Si (diamond): setting the pressure through the choice of isotropic strain

The question is at which isotropic strain the pressure of Si (diamond) reaches -5.66 GPa, within 0.40 GPa. I approached it with PBEsol calculations in the unnamed plane-wave code. No settings other than -2, -1.5, -1, -0.5, +0.5, +1, +1.5, +2 and +2.5 % can be used for the runs.

At +1.5 %, the calculation gives -3.81 GPa. At this point the result is too high. It is known that compressing the lattice raises the pressure, so the search moves to +2.5 %. This gives -5.93 GPa. That is close enough to the target of -5.66 GPa, and the search concludes after two runs. An interpolation between the runs places -5.66 GPa itself near +2.373 %.